## Search over biaxial strain in the (100) plane for a target mean nearest-neighbour distance of TaP (I4_1md)

Calculations with r2SCAN in VASP 6.6.1 are used to find the biaxial strain in the (100) plane at which the mean nearest-neighbour distance of TaP (I4_1md) comes to 2.512 Å, within 0.003 Å. Only the settings -3, -1.5, 0, +1.5 and +3 % are available for the runs.

A first run was made at -3 %, giving 2.495 Å. Because stretching a crystal usually moves its atoms apart, a value that is too low indicates on which side the next setting should lie. The run is therefore made with 0 %. It gives 2.527 Å. A straight line through the last two runs reaches the target at about -1.4 %. The nearest available setting, -1.5 %, was run next and gave 2.510 Å. The tolerance is met, so the search is ended here.

For reference, the runs are tabulated below in the sequence in which they were performed.

| strain (%) | mean nearest-neighbour distance (Å) |
|---|---|
| -3 | 2.495 |
| 0 | 2.527 |
| -1.5 | 2.510 |